The task is to find a formation energy of -0.37 eV/atom, within 0.01 eV/atom, among 11 crystals of space group Amm2 that contain nickel. Candidates are calculated one at a time using SevenNet-l3i5 in SevenNet.

Earlier calculations give the volume per atom of each candidate:

| candidate | volume per atom (Å³) |
|---|---|
| NiPd3Pt2Si3 | 14.10 |
| NiPd5Ge3 | 14.96 |
| Al3CoNiCu | 12.28 |
| Zr2HfAl3Ni3 | 15.94 |
| VNi2Pd3Si3 | 13.28 |
| Al2Co3Ni | 11.60 |
| LaDyNi2C4 | 13.06 |
| Ti2NiPd3Ge3 | 15.43 |
| TiNiSi4 | 13.37 |
| Fe2CoNi3B6 | 8.09 |
| Fe7NiB4 | 8.99 |

The choice is guided by earlier results for crystals of space group Amm2 that contain nickel: where the volume per atom is larger, the formation energy is mostly lower.

Starting with Al3CoNiCu, we obtain -0.52 eV/atom.

The result falls short of the target. We move to a smaller volume per atom and take Fe7NiB4 (8.99 Å³), which yields -0.34 eV/atom.

Since the value is above the target, we turn to Al2Co3Ni, with a larger volume per atom of 11.60 Å³. It returns -0.37 eV/atom.

That meets the target of -0.37 eV/atom within the tolerance. The search ends here, after three runs.